The question is at which biaxial strain in the (001) plane the mean nearest-neighbour distance of Ti2Si3Ge (C2) reaches 2.5394 Å, within 0.0004 Å. We answer it with PBEsol calculations in GPAW. The set of possible runs is limited to -4.5, -3, -1.5 and 0 %.

We start at 0 % and get 2.5486 Å.

The value so far is too high. We know that stretching a crystal usually moves its atoms apart, so the next setting should lie on the side that corrects this. That points to -1.5 %, which gives 2.5451 Å.

A straight line through the last two results hits the target at roughly -3.9 %. The nearest setting to that is -4.5 %, which gives 2.5396 Å.

Since this is within the tolerance of the target value, there is no need for another run.